## Determination of the strain along [001] under uniaxial stress at which Ba3SnO (Pm-3m) attains a target transverse strain

It was to be determined at which strain along [001] under uniaxial stress the transverse strain of Ba3SnO (Pm-3m) comes to -0.6 % within 0.1 %. Calculations were performed with VASP at the r2SCAN level. No runs can be carried out except at -3, -1.5, +1.5 and +3 %.

At -3 %, a value of 0.8 % was obtained in the first run. So far the result is too high. It is known that a crystal that is stretched in one direction usually shrinks across it. Accordingly, +1.5 % is chosen as the next setting, and -0.3 % is obtained.

Drawing a straight line through the last two points yields about +2.7 % for the target. The next run was therefore performed at +3 %, giving -0.6 %. The target of -0.6 % is thus met within the tolerance, and the search is ended after three runs.